Searching among crystals that contain selenium for a chosen shear modulus

Suppose we need a crystal with a shear modulus of 35.07 GPa, within 2.00 GPa, and we have 13 crystals that contain selenium to choose from. The shear modulus is calculated with LDA in VASP, one candidate at a time. The table below lists the volume per atom of all candidates, taken from calculations done earlier.

```
candidate   structure  volume per atom (Å³)
SnSe        rock salt                25.720
Zn3Te2Se        I-4m2                25.231
YInAg2Se4         I-4                27.372
Ba4Se3S5           P1                28.700
Cd2TeSe         P-4m2                30.144
Zn3BeSe4        P-43m                20.319
SnSeS            P3m1                23.175
Mg5SeS4        I4/mmm                17.462
MoSe2        P6_3/mmc                19.462
K4SeS          P4/mmm                32.860
TeSeO6            R-3                10.302
Zn5TeSe4          R3m                22.745
ZnAl2Se2S2       Cmm2                21.158
```

To choose among the candidates, we rely on earlier results for crystals that contain selenium. In those, a larger volume per atom has mostly been accompanied by a lower shear modulus. A first calculation for MoSe2 gives 40.55 GPa. Since the result is too high, the next candidate should have a larger volume per atom. ZnAl2Se2S2, at 21.158 Å³, gives 31.06 GPa. From a linear estimate based on the last two results, the target lies at a volume per atom of about 20.441 Å³. Among those left, Zn3BeSe4 is nearest (20.319 Å³) and gives 34.39 GPa. That is close enough to 35.07 GPa, which makes this crystal the one we wanted. We needed three runs to find it.